We searched for the biaxial strain in the (0001) plane that brought the band gap of BN (P6_3/mmc) to 3.907 eV, to within 0.020 eV, using r2SCAN calculations in VASP. All crystal structures had been relaxed beforehand using rVV10. Only a fixed set of settings was available for the simulations: 0, +1.2, +2.4 and +3.6 %.

Starting at 0 %, the calculation returned 4.217 eV. An extreme setting opened the search and produced a value above the target. The next step therefore went the only way left, to +1.2 %, where the result was 4.112 eV. A straight line through the last two runs reached the target at about +3.5 %. The nearest available setting was +3.6 %, which gave 3.904 eV. This result fell within the tolerance, so no further runs were needed. In all, the search took three runs.